In this example we search for a value of the biaxial strain in the (0001) plane. At that value, the in-plane stress of InSb (wurtzite) should be −0.7 GPa, give or take 0.1 GPa. We use PBE in VASP 6.6.1 for every run. Keep in mind that only a few settings are available. They are -1.6, -0.8, +0.8 and +1.6 %.

We begin at −1.6 %. The first run gives −1.4 GPa. The current value is too low. Here the physics helps, since more stretching needs more tensile stress. The next setting is therefore −0.8 %. It gives −0.7 GPa. We have hit the target within the tolerance. The search is over.